Among 14 crystals that contain selenium, we seek one whose maximum zone-centre phonon frequency without LO shift equals 263 cm⁻¹ within 9 cm⁻¹, evaluating the candidates one after another with PET-MAD-S 1.6 in UPET.

Values of the mean nearest-neighbour distance from earlier calculations are available for all candidates and appear in the table that follows.

| candidate | mean nearest-neighbour distance (Å) |
|---|---|
| Hg3SeS2 (I-4m2) | 2.59 |
| Ga4Au4TeSe6S (Amm2) | 2.41 |
| Mg5Zn3Se4S4 (Cm) | 2.44 |
| SrAgSeCl (P4/nmm) | 2.86 |
| HgSn5Se6 (C2/m) | 2.97 |
| MoTeSe (Pmn2_1) | 2.57 |
| Zn4CdTeSe4 (R3m) | 2.50 |
| Mg5Cd5Se8S2 (Cm) | 2.56 |
| In2TeSe (R-3m) | 3.00 |
| Ge3Se2S (Immm) | 2.76 |
| Zr4Te3SeS4 (R3m) | 2.66 |
| Zn4PtTe4Se (P4mm) | 2.63 |
| Mg3Te2Se (P3m1) | 2.69 |
| MgPb3Te2Se2 (R3m) | 3.04 |

The choice of candidates was guided by earlier results for crystals that contain selenium, in which a larger mean nearest-neighbour distance mostly came with a lower maximum zone-centre phonon frequency without LO shift.

1. For the first candidate, Mg5Zn3Se4S4, the calculation gives 383 cm⁻¹.
2. The result is above the target, so Mg3Te2Se, with a larger mean nearest-neighbour distance of 2.69 Å, is calculated next and gives 312 cm⁻¹.
3. A linear estimate from the last two results places the target near a mean nearest-neighbour distance of 2.86 Å, so we take SrAgSeCl, the closest remaining candidate at 2.86 Å, which yields 255 cm⁻¹.

The search thus ends with this crystal as the one that was sought.